### Which pressure brings YSc2GaN4 (Cm) to the wanted lattice parameter c?

This report tracks a search: we vary the pressure for YSc2GaN4 (Cm) until its lattice parameter c reaches 5.49 Å within 0.01 Å, calculating with PBEsol in VASP. We restrict the search to 0, 4, 8, 12 and 16 GPa, since the setup allows runs at these settings only.

We start at 0 GPa and get 5.67 Å. The last run leaves the value too high. It is known that pressure usually shortens the lattice parameters. Accordingly, the next run takes 8 GPa, giving 5.57 Å. The last two runs define a straight line that meets the target at roughly 14.4 GPa. We take 16 GPa, the nearest available setting, and obtain 5.49 Å. The value is close enough to 5.49 Å, so no further runs follow.

The table below lists all runs described above, in the order in which we made them.

```
pressure (GPa)  c (Å)
0                5.67
8                5.57
16               5.49
```